Screening elemental crystals for a target minimum direct gap

Calculations with r2SCAN+D3(BJ) in VASP 6.6.1 are carried out on 11 elemental crystals, one at a time, to find one with a minimum direct gap of 6.06 eV, within 0.30 eV. For all candidates, the volume per atom has already been calculated. The values are collected below.

\begin{tabular}{lr}
\hline
candidate & volume per atom (Å³) \\
\hline
N (Pa-3) & 19.7 \\
I (Cmce) & 41.5 \\
O (P3\_221) & 11.6 \\
C (diamond) & 5.6 \\
Se (R-3) & 27.3 \\
Te (P3\_121) & 34.2 \\
Se (P3\_121) & 27.0 \\
N (C2/c) & 19.6 \\
S (R-3) & 23.1 \\
Se (P2\_1/c) & 30.5 \\
S (P3\_121) & 24.9 \\
\hline
\end{tabular}

The selection of candidates is guided by earlier results for elemental crystals, in which a larger volume per atom mostly goes with a smaller minimum direct gap. Se (R-3) is taken as the first candidate. The calculated minimum direct gap is 1.71 eV. As the result is too low, a candidate with a smaller volume per atom is taken next. For O (11.6 Å³), the calculation gives 4.26 eV. Being below the target, this result points to a crystal with a smaller volume per atom. C, whose volume per atom is 5.6 Å³, gives 5.86 eV. With this result the search is complete after three runs. The crystal matches 6.06 eV within the tolerance.